Search over biaxial strain in the (001) plane for a target density in MgZn2O3 (Cmc2_1)

This search looks for the biaxial strain in the (001) plane at which MgZn2O3 (Cmc2_1) has a density of 4.704 g/cm³, within 0.010 g/cm³. Each run uses PET-MAD-S 1.6 in UPET. Runs are available only at -3, -1.5, 0, +1.5 and +3 %.

The search starts at 0 %. The result is 4.761 g/cm³. So far the result is too high. Because stretching a crystal usually lowers its density, the search moved to +1.5 %. That run gave 4.699 g/cm³. This is within the tolerance of the target, so the search stops.